Screening crystals that contain magnesium for a target band gap

Using AM05 in ABINIT 10.8.3, I calculate the band gap of 11 crystals that contain magnesium one at a time until one reaches 4.4 eV within 0.1 eV. Before these calculations, I relaxed the crystal structures with PBEsol. The candidates and their known mean atomic mass are as follows.

```
candidate          mean atomic mass (u)
MgZn2CdSe3S (Cm)                   67.1
MgZnAl3GaO8 (R3m)                  26.3
MgTe (rock salt)                   76.0
MgSe (wurtzite)                    51.6
ScAlMgO4 (R3m)                     22.9
Mg4HfSiO8 (F-43m)                  30.8
MgZnO2 (Pm)                        30.4
MgSiS3 (Cc)                        29.7
Mg4TeSeS2 (P3m1)                   46.0
MgSe (rock salt)                   51.6
Mg4SiGeO8 (F-43m)                  23.3
```

In earlier results for crystals that contain magnesium, the band gap mostly went down when the mean atomic mass went up. This guides the search. The first candidate is MgZn2CdSe3S, with a band gap of 1.4 eV. Below the target. A crystal with a lower mean atomic mass comes next, MgZnAl3GaO8 with 26.3 u, giving 4.0 eV. Too low, so I move to a lower mean atomic mass and pick ScAlMgO4 (22.9 u). The result is 4.4 eV. So the answer is ScAlMgO4, with 4.4 eV, reached after three runs.